Finding the biaxial strain in its plane that gives MgPbO2 (single layer) a prescribed mean nearest-neighbour distance

The question to be answered is at which biaxial strain in its plane the mean nearest-neighbour distance of MgPbO2 (single layer) reaches 2.169 Å, within 0.004 Å. It is answered by calculations with RPBE in GPAW. It is assumed that runs are possible at -3, -1.5, 0, +1.5 and +3 % and at no other settings.

A starting value of 2.079 Å is obtained at -3 %. The next setting is fixed by the observation that stretching a crystal usually moves its atoms apart. As the present value is too low, the run is made at -1.5 %. It gives 2.101 Å. A straight-line estimate from the last two runs gives approximately +3.1 %. The nearest possible setting, +3 %, is taken, and a value of 2.169 Å results. This value is accepted, as it lies within the tolerance of the target.